## NiPdSiGe (Pm): finding the biaxial strain in the (001) plane that gives a chosen volume per atom

Which biaxial strain in the (001) plane puts the volume per atom of NiPdSiGe (Pm) at 14.365 Å³, within 0.030 Å³? Calculations with PBEsol in Quantum ESPRESSO settle it. Runs are only available at 0, +1.5, +3 and +4.5 %.

At 0 % the result is 13.901 Å³.

Since stretching a crystal usually gives it more volume and the value so far is too low, +3 % is the next setting to try. It gives 14.272 Å³.

Right direction, but not far enough, so next is +4.5 %: 14.423 Å³.

The target of 14.365 Å³ lies between the results for +3 % and +4.5 %, which are adjacent settings, yet neither is within the tolerance. +4.5 % comes closest at 14.423 Å³. Linear interpolation puts the crossing near +3.9 %.